**Elastic constant C12 as a selection criterion for crystals that contain aluminium**

Which of 10 crystals that contain aluminium has an elastic constant C12 of 27.87 GPa, within 3.00 GPa? The elastic constant C12 is calculated with vdW-DF-cx in SIESTA 5.4.2, one candidate at a time.

Earlier calculations give the following values of formation energy for the candidates.

```
candidate              formation energy (eV/atom)
Al2SbAs (P-4m2)                           -0.2957
Al2PN (R3m)                               -0.7821
LiHfAlPd (F-43m)                          -0.5699
Sc2AlGaN4 (P4/mmm)                        -1.5673
Al3SbAs2 (P3m1)                           -0.3454
AlHgSbSe (R3m)                            -0.2750
CaAl2 (P6/mmm)                            -0.3219
AlInPCl (R3m)                             -0.6094
LiTiAlPd (F-43m)                          -0.5546
LiMgAl (half-Heusler)                      0.2384
```

For crystals that contain aluminium, earlier results suggest that a higher formation energy usually comes with a lower elastic constant C12, so the choice follows that trend.

For Al2PN, chosen first, the result is 71.22 GPa. A candidate with a higher formation energy should bring the value down. The next one is AlInPCl, whose formation energy is -0.6094 eV/atom, and it gives 649.53 GPa. The rule of thumb fails for AlInPCl, whose result moved away from the target. The formation energy is a guide, not a complete description, and further candidates are needed. A candidate with a higher formation energy should bring the value down. The next one is AlHgSbSe, whose formation energy is -0.2750 eV/atom, and it gives 36.17 GPa. Since the value exceeds the target, we turn to a crystal with a higher formation energy, LiMgAl (0.2384 eV/atom). Its result is 25.37 GPa. The search ends here after four runs: this crystal meets the target.